The volume per atom of NiSb (NiAs type) as a function of pressure

Calculations with PET-OMat-S in UPET serve to find the pressure that brings the volume per atom of NiSb (NiAs type) to 15.8 Å³, to within 0.1 Å³. Calculations are available only at 0, 5, 10, 15 and 20 GPa, so the answer must be chosen from these settings.

A first calculation at 20 GPa yields 15.4 Å³. Because pressure lowers the volume per atom, a value that is too low calls for a move to 15 GPa. That setting gives 15.8 Å³. The target of 15.8 Å³ is thereby reached within the tolerance, after two runs in total.